The aim here is to find the pressure for which ZrO2 (P4_2/nmc) has a lattice parameter c of 5.185 Å, within 0.004 Å, using PBEsol calculations in CP2K. Runs are limited to 0, 2, 4 and 6 GPa, and no intermediate settings are available.

Starting at 4 GPa, we obtain 5.130 Å. So far the value is too low. It is known that pressure usually shortens the lattice parameters. The search therefore moves to 2 GPa, which gives 5.150 Å.

A linear estimate from the last two results places the target near -1.5 GPa. We therefore run at 0 GPa, the closest available setting, and obtain 5.185 Å. This agrees with the target of 5.185 Å within the tolerance, and the search ends after three runs.